**Search among crystals of two elements for a wanted volume per atom**

Among 16 crystals of two elements, we looked for a crystal with a volume per atom of 9.85 Å³, within 0.70 Å³. Each candidate was calculated separately with PBEsol in GPAW 26.7.0.

The table below gives the mean atomic mass of every candidate, which was known beforehand.

```
candidate    structure  mean atomic mass (u)
BaSn5           P6/mmm                 121.8
VAs          NiAs type                  62.9
InCu5            P-6m2                  72.1
AgH           wurtzite                  54.4
InBi2           P6/mmm                 177.6
TiO            WC type                  31.9
YO         zinc blende                  52.5
Ga3Co         P4_2/mnm                  67.0
InAu2             C2/m                 169.6
OsMo           WC type                 143.1
TiPt              Pmma                 121.5
Pd2Pt            P-3m1                 136.0
AlFe3            Fm-3m                  48.6
GeSn3             C2/m                 107.2
CeZr              R-3m                 115.7
Ge5Sn             Imm2                  80.3
```

We used a trend seen in earlier results for crystals of two elements: a higher mean atomic mass mostly went with a larger volume per atom.

1. The calculation for the first candidate, YO, gave 17.70 Å³.
2. That was too high, so a crystal with a lower mean atomic mass came next: TiO, whose mean atomic mass was 31.9 u. It gave 9.46 Å³.

With this result close enough to 9.85 Å³, the search among the crystals was complete.